We want the film height of Zr2HfSnTe8 (single layer) at 3.632 Å, within 0.006 Å, and need the biaxial strain in its plane that gets us there. Method: PBE, program: VASP 6.6.1. The available settings are limited to -1.6, -0.8, 0, +0.8 and +1.6 %, and the answer must be sought among these.

The first run, at 0 %, gives 3.576 Å. Below target. A second run at +0.8 % should show the direction. It gives 3.547 Å. A straight line through the last two runs hits the target at about -1.54 %. The nearest available setting is -1.6 %, which gives 3.633 Å. This falls within the tolerance of the target, and the search ends after three runs.